**Finding the biaxial strain in the (100) plane that gives NbWN2Cl2 (Cm) a target density**

This page tracks a search for the biaxial strain in the (100) plane that brings the density of NbWN2Cl2 (Cm) to 7.3 g/cm³ within 0.1 g/cm³, with each run done in VASP 6.6.1 at the PBE+D3(BJ) level. The calculations can only be carried out at -2.4, -1.2, 0, +1.2 and +2.4 %, so the answer has to come from among these settings.

The first run, at 0 %, gives 6.9 g/cm³.

Our current value is too low. Physics points the way here: stretching a crystal usually lowers its density. Following that, we moved to −1.2 % and obtained 7.1 g/cm³.

The linear estimate from the last two runs is about −2.4 %. The closest setting we can use is −2.4 %, which yields 7.3 g/cm³.

That is close enough to the target of 7.3 g/cm³, and no further runs are needed.

Taken together, the calculations above make up the following sequence of runs.

| strain (%) | density (g/cm³) |
|---|---|
| 0 | 6.9 |
| −1.2 | 7.1 |
| −2.4 | 7.3 |